This search looks for the biaxial strain in the (010) plane that gives MgZn3O4 (Pm) a density of 5.002 g/cm³. The tolerance is 0.008 g/cm³. Each run uses PBEsol in VASP 6.6.1. Settings are fixed in advance. They are -0.75, 0, +0.75 and +1.5 %, and runs are possible at these only.

The search starts at +0.75 %. The result is 4.946 g/cm³.
The value so far is too low. It is known that stretching a crystal usually lowers its density. The next setting is therefore 0 %. It gives 4.985 g/cm³.
The target is still ahead in the same direction. The next setting is -0.75 %. It yields 5.024 g/cm³.
The search ends without a match. The results for -0.75 % and 0 % bracket 5.002 g/cm³. No setting lies between them. Neither is close enough. The best is 0 %, which gives 4.985 g/cm³. A line through both results crosses the target near -0.33 %.